**Finding the biaxial strain in the (0001) plane that gives Sc2Ta2Al3 (P6/mmm) a target strain normal to the plane**

We look for the biaxial strain in the (0001) plane at which Sc2Ta2Al3 (P6/mmm) has a strain normal to the plane of 0.213 %, within 0.040 %, and run PBEsol calculations in VASP to find it. A run is possible at -1, -0.5, +0.5 and +1 %, and at no setting in between or beyond.

Starting at −1 %, the calculation gives 0.446 %. The value so far is too high. Since a crystal that is stretched in a plane usually gets thinner across it, the search moves to −0.5 %, which gives 0.218 %. The result is close enough to the target, and no further run is needed.